## Setting the minimum direct gap of K2Se (antifluorite) by varying the biaxial strain in the (001) plane

We determine the biaxial strain in the (001) plane at which K2Se (antifluorite) has a minimum direct gap of 2.26 eV. The tolerance is 0.01 eV. Calculations use LDA as implemented in VASP. Calculations are available only at -1.6, -0.8, 0, +0.8 and +1.6 %.

The initial setting is +1.6 %. It yields 2.21 eV. A value that is too low results from the first, extreme setting. Only the settings on one side stay in play. 0 % follows and gives 2.29 eV. Fitting a straight line to the last two points gives roughly +0.60 %. The nearest setting we can use is +0.8 %. It returns 2.25 eV. This agrees with the target within the tolerance, and the search ends.